We look for the thickness of a film with (100) faces that gives SiO2 (rutile) a mean nearest-neighbour distance of 1.7389 Å, to within 0.0008 Å. Each run is a PET-OMat-S calculation in UPET. The choice of settings is fixed. Calculations can be done at 6.4, 8.5, 10.6 and 12.7 Å, and at no other values.

The search begins at 12.7 Å, with a result of 1.7537 Å.

At the end of the range, the first run gave a value that is too high. That leaves settings on one side only. Next is 10.6 Å, which gives 1.7494 Å.

Closer, but not there. A run further on, at 8.5 Å, gives 1.7436 Å.

That step went the right way, but not far enough. So 6.4 Å, further on, comes next. It gives 1.7387 Å.

That is close enough to 1.7389 Å. The search stops after four runs.